How strain along [100] under uniaxial stress controls the volume per atom of Sc5AlN6 (C2/m)

At what strain along [100] under uniaxial stress does the volume per atom of Sc5AlN6 (C2/m) reach 10.472 Å³, within 0.007 Å³? Calculations with PET-OMAD-S+D3(BJ) in UPET answer this. The choice of settings is fixed. Calculations can be done at 0, +0.75, +1.5 and +2.25 %, and at no other values.

At +2.25 %, the first run gives 10.576 Å³.

Here the result is too high. It is known that stretching a crystal usually gives it more volume. Following this, we try +1.5 %. It yields 10.527 Å³.

A straight line through the last two runs reaches the target near +0.66 %. The closest available setting is +0.75 %. It gives 10.477 Å³.

This is within the tolerance. The search ends.